For AlN (wurtzite), we search for the share of N replaced by As that yields an extinction coefficient at 193 nm of 1.0 within 0.2, running r2SCAN (shifted to the PBE0 gap) calculations in VASP 6.6.1. We restrict the runs to 0, 16.7, 50, 83.3 and 100 %, and no intermediate settings are computed.

The first run, at 83.3 %, gives 2.9.

The value lies above the target. One run alone does not reveal the direction, so we try 100 % next and obtain 3.3.

From the last two runs, a linear estimate gives about 4 %. The nearest setting we can use is 0 %, which yields 0.0.

A straight line through the last two runs reaches the target at about 30 %. The nearest available setting is 16.7 %, and it gives 1.1.

With this result inside the tolerance, the search concludes.